In this search, the setting that changes is the biaxial strain in the (0001) plane, and the goal is a density of 4.73 g/cm³ for Zn2SeS (P3m1), within 0.01 g/cm³. All runs use MACE-MPA-0 in MACE 0.3.16. The calculations can only be carried out at a fixed set of settings, namely -3.6, -2.4, -1.2 and 0 %.

Starting at 0 %, the calculation returns 4.57 g/cm³. It is known that stretching a crystal usually lowers its density. Because the result obtained so far is too low, the next run uses -2.4 %, and it yields 4.73 g/cm³. The target of 4.73 g/cm³ has now been reached closely enough, and the search finishes after two runs.